**Locating a crystal of specified shear modulus among crystals that contain germanium**

The 10 crystals that contain germanium considered here are calculated one at a time with r2SCAN+rVV10 in the unnamed plane-wave code, until one gives a shear modulus of 58.11 GPa within 3.00 GPa. Earlier calculations give the volume per atom of every candidate, as set out in the following table.

| candidate | structure | volume per atom (Å³) |
|---|---|---|
| GePb3Se4 | C2/m | 30.054 |
| Ba2ZrGeO6 | Amm2 | 13.695 |
| Sc4GeTe7 | P-3m1 | 29.455 |
| Sr2HfGeO6 | Fm-3m | 12.220 |
| GePb3Se4 | Pm | 29.892 |
| Ge3PbSe4 | Pm | 25.921 |
| HfGeSn2O8 | Pm | 12.868 |
| GeS | Pnma | 21.173 |
| Ge3Pb | P-4m2 | 26.753 |
| GeSn2Se2S | P3m1 | 24.924 |

Earlier results for crystals that contain germanium show that those with a larger volume per atom mostly have a lower shear modulus. This guides the choice of candidate.

The search begins with GePb3Se4 (Pm), which gives 12.72 GPa.

The value lies below the target, so GeS, whose volume per atom of 21.173 Å³ is smaller, is calculated next, giving 22.94 GPa.

With the result below the target, Ba2ZrGeO6 follows, having a volume per atom of 13.695 Å³, which is smaller. Its result is 83.46 GPa.

The volume per atom of the wanted crystal should lie between 13.695 Å³ and 21.173 Å³, on the evidence of the results so far and the rule behind the search. No untried candidate is to be found there, so the search stopped after three runs. The nearest result was 83.46 GPa, for Ba2ZrGeO6.